**Density of SiGe6Sn5 (P31m) as a function of biaxial strain in the (0001) plane**

The aim was to find the biaxial strain in the (0001) plane for which the density of SiGe6Sn5 (P31m) equals 5.071 g/cm³ within 0.010 g/cm³. All runs used PW91 in SIESTA. Calculations are available only at the following settings: -1, 0, +1 and +2 %.

The first run, at +1 %, gives 4.998 g/cm³. It is known that stretching a crystal usually lowers its density. As the value so far was too low, the search moved to −1 %, where the result was 5.157 g/cm³. The straight line through the last two points meets the target at roughly +0.1 %. We therefore ran 0 %, the nearest available setting, and obtained 5.076 g/cm³. With the target of 5.071 g/cm³ reproduced within the tolerance, the search is complete.